Finding the biaxial strain in the (0001) plane at which AlB5N6 (P-62m) reaches a target mean nearest-neighbour distance

At which biaxial strain in the (0001) plane does the mean nearest-neighbour distance of AlB5N6 (P-62m) reach 1.5470 Å, within 0.0030 Å? We answer this with PET-OMAD-S+D3(BJ) calculations in UPET 0.3.1. Only a fixed set of settings can be used. These are 0, +1.5, +3 and +4.5 %.

At 0 %, the first run gives 1.4816 Å. From physics we know that stretching a crystal usually moves its atoms apart. The current value is too low, so we move to +1.5 %. The result is 1.5037 Å. By a straight line through the last two runs, the target lies near +4.4 %. The nearest setting is +4.5 %. It yields 1.5478 Å. This meets the target. The search is over after three runs.